### How to screen crystals of space group R-3c for a target band gap

Using MS2 in GPAW, we will calculate the band gap of 10 crystals of space group R-3c one by one until we find one at 1.49 eV, allowing a deviation of 0.20 eV. These calculations start from structures that had already been relaxed with PBEsol. The following table shows the mean atomic mass of each candidate, known in advance.

```
candidate,mean atomic mass (u)
GaBO3,26
CdCO3,34
Al2O3,20
AlH3,8
AlBO3,17
YAlO3,33
In2O3,56
LaFeO3,49
Ga2O3,37
Ga2Se3,75
```

Among crystals of space group R-3c, those with a higher mean atomic mass have mostly shown a smaller band gap in earlier results. That rule guides the choice here. We begin with GaBO3. Its calculated band gap is 4.46 eV. Because the result is too high, we choose In2O3, whose mean atomic mass of 56 u is higher. Its result is 1.44 eV. This is the crystal we were looking for, so the search is finished.